Finding the biaxial strain in the (10-10) plane at which InAlN2 (P3m1) reaches a chosen band gap

For InAlN2 (P3m1), the question is what biaxial strain in the (10-10) plane gives a band gap of 2.143 eV, within 0.007 eV. Runs at different settings were calculated in GPAW with HSE06@PBE. For the relaxation of the crystal structures, PBEsol was used, a different method from the one behind these values. Calculations can only be carried out at the following settings: -3.6, -2.4, -1.2 and 0 %.

Starting at 0 %, the calculated value is 2.037 eV. Since the first result was too low and it came from the setting at the very end of the range, the search had to move in the only direction left. This led to -1.2 %, which gave 2.099 eV. Following a straight line through the last two points, the target should be reached at about -2.1 %. At -2.4 %, the closest setting available, the result is 2.144 eV. This meets the target of 2.143 eV within the tolerance, and the search ends.